Suppose we need a crystal with a mean nearest-neighbour distance of 2.796 Å, within 0.020 Å, from a set of 12 crystals of three elements. Calculations with revPBE in GPAW are done for one candidate after another. The following table gives the known mean atomic mass for every candidate.

| candidate | structure | mean atomic mass (u) |
|---|---|---|
| Pb2TeSe | P3m1 | 155 |
| FeAuSe2 | R3m | 103 |
| Al2InP3 | P3m1 | 44 |
| GaInN2 | R-3m | 53 |
| Ge6SnPb5 | P-4m2 | 133 |
| VAlFe2 | Heusler | 47 |
| ZnCdTe2 | P-4m2 | 108 |
| NbVC2 | P-6m2 | 42 |
| HfWSi | I4mm | 130 |
| NiCu2Ag | F-43m | 73 |
| CdFeCo2 | Heusler | 72 |
| Cd2TeSe | P3m1 | 108 |

Earlier results for crystals of three elements show that those with a higher mean atomic mass mostly have a larger mean nearest-neighbour distance. This guides the choice of the next candidate.

The first candidate is HfWSi, and its mean nearest-neighbour distance comes out as 2.719 Å. The value lies below the target, so the next candidate should have a higher mean atomic mass. We choose Ge6SnPb5 (133 u) and obtain 2.786 Å. This is the crystal that was sought, so the search ends here.